Solution sheet: isotopically pure lattice thermal conductivity at 300 K of crystals of space group R3m

Which of 11 crystals of space group R3m has an isotopically pure lattice thermal conductivity at 300 K of 4.1 W/(m K), within 1.0 W/(m K)? The isotopically pure lattice thermal conductivity at 300 K is calculated for one candidate at a time, with PET-OMAD-S in UPET. Earlier calculations give the Debye temperature of each candidate. The table lists them.

```
candidate	elastic Debye temperature (K)
AlGa3InP5	379.77
AlIn4Sb5	205.25
Mg2ZnCd2Te5	169.69
GeSe	252.91
GaAlP2	423.25
Si3Sn	358.73
AlGa2In2Sb5	218.35
Si3Ge11	351.26
AlIn4P5	312.89
Al3In2As2P3	337.63
Zn2TeS	258.08
```

For crystals of space group R3m, those with a higher Debye temperature mostly have a higher isotopically pure lattice thermal conductivity at 300 K. This guides the choice.

1. First candidate: Zn2TeS. Result: 10.2 W/(m K).
2. The value is too high. A lower Debye temperature should help, so we try AlGa2In2Sb5 (218.35 K). It gives 9.3 W/(m K).
3. The result is above the target. We pick a crystal with a lower Debye temperature. This is AlIn4Sb5, at 205.25 K. It gives 9.0 W/(m K).
4. Too high. Next is Mg2ZnCd2Te5, whose Debye temperature is lower (169.69 K). The result is 4.4 W/(m K).

This crystal matches the target. The search ends.